Locating a target minimum direct gap within crystals of three elements

Among 11 crystals of three elements, a crystal with a minimum direct gap of 2.534 eV (tolerance 0.200 eV) is sought. Each candidate is calculated separately with mBJ in VASP 6.6.1. Structural relaxation was performed separately, with PBE.

Candidates and their known mean atomic mass:

| candidate | structure | mean atomic mass (u) |
|---|---|---|
| SiSn3O8 | C2/m | 42.68 |
| NaBeAs | P6_3/mmc | 35.64 |
| Mg3PbF8 | Cmmm | 36.01 |
| Y3AlO6 | Cm | 38.97 |
| SnSiO4 | C2 | 35.13 |
| Sc3AlO6 | Cm | 25.78 |
| GaIn3As4 | P-43m | 89.23 |
| MgZnO2 | C2/m | 30.42 |
| SrTiO3 | P4mm | 36.70 |
| Ge2TeSe | R-3m | 87.96 |
| NaLiTe2 | P6_3/mmc | 71.28 |

Earlier results for crystals of three elements show that those with a higher mean atomic mass mostly have a smaller minimum direct gap. This guides the choice of candidates. The first candidate is Ge2TeSe. Its minimum direct gap is 0.469 eV. To raise the result, NaLiTe2 is chosen, whose mean atomic mass is lower (71.28 u). Its value is 0.491 eV. Since the value falls short of the target, the search moves to a lower mean atomic mass. SiSn3O8, at 42.68 u, gives 2.600 eV. This crystal meets the criterion, which concludes the search.